A screen of crystals that contain nitrogen for a chosen band gap

This search looks among 14 crystals that contain nitrogen for one whose band gap equals 1.059 eV, within 0.100 eV. Candidates are calculated one after the other with PBEsol+D3 in SIESTA. Before these calculations, the structures had been relaxed with a different method, PBE.

The mean atomic mass of each candidate is already known and is listed below.

```
candidate   structure  mean atomic mass (u)
AlB5P5N          P31m                    21
Al2Ga2P3N          Cm                    38
AlGa2N3            Cm                    35
MgSiN2         Pna2_1                    20
Si2GeSn3N8         Pm                    43
Ba6GaN5      P6_3/mcm                    80
Al2Ga2P3N        Fmm2                    38
GaAlN2           R-3m                    31
Sr6GaN5      P6_3/mcm                    55
Si3N4            P31c                    20
Si2Ge2SN4O         Cm                    31
Sn3N4          P6_3/m                    59
GaInN2           R-3m                    53
Al5BN6             P1                    19
```

Earlier results for crystals that contain nitrogen show that those with a higher mean atomic mass mostly have a smaller band gap. The next candidate is chosen with this in mind.

Starting with Sr6GaN5, the calculated band gap is 0.536 eV.

The last result falls short of the target, so GaInN2 is calculated next, with a lower mean atomic mass of 53 u. It gives 0.290 eV.

With GaInN2, the result moved away from the target instead of toward it. The mean atomic mass is a useful guide but not a complete one, and the search continues. Because the value is too low, the search turns to Si2GeSn3N8, which has a lower mean atomic mass (43 u). The calculation gives 1.048 eV.

This value matches 1.059 eV within the tolerance, so this crystal is the one that was looked for.